Mean nearest-neighbour distance across crystals of space group P-6m2: a search for a target value

We search among 11 crystals of space group P-6m2 for one with a mean nearest-neighbour distance of 2.198 Å within 0.030 Å, computing one candidate at a time with RPBE in VASP 6.6.1.

The candidates and their known mean atomic mass are:

| candidate | mean atomic mass (u) |
|---|---|
| Al6CuIr | 52 |
| LaZnAg | 104 |
| TaNbC2 | 74 |
| HfMoN2 | 76 |
| VMoN2 | 44 |
| TiAlW | 86 |
| HfTaC2 | 96 |
| AlGaAsN | 46 |
| NbMoN2 | 54 |
| HfNb3 | 114 |
| HfTa3 | 180 |

The choice follows a trend seen in earlier results for crystals of space group P-6m2. Those with a higher mean atomic mass mostly also have a larger mean nearest-neighbour distance.

1. We start with TaNbC2. The calculation gives 2.249 Å.
2. The result lies above the target. We move to a lower mean atomic mass and choose NbMoN2 (54 u), which yields 2.198 Å.

With its value inside the tolerance around the target of 2.198 Å, this crystal completes the search after two runs.